For W3SeS5 (single layer), the goal is a minimum direct gap of 1.860 eV, with a tolerance of 0.007 eV. The setting to vary is the strain along a shortest lattice vector under uniaxial stress, and each run is a PBEsol calculation in GPAW. The available runs cover 0, +0.75, +1.5 and +2.25 % and nothing in between.

Starting from 0 %, the calculation gives 1.899 eV. The search began at one boundary of the settings, where the value proved too high. Moving to the only side left, it tries +0.75 % and finds 1.857 eV. With the target reached within the tolerance, no further runs are needed. In total the search took two runs.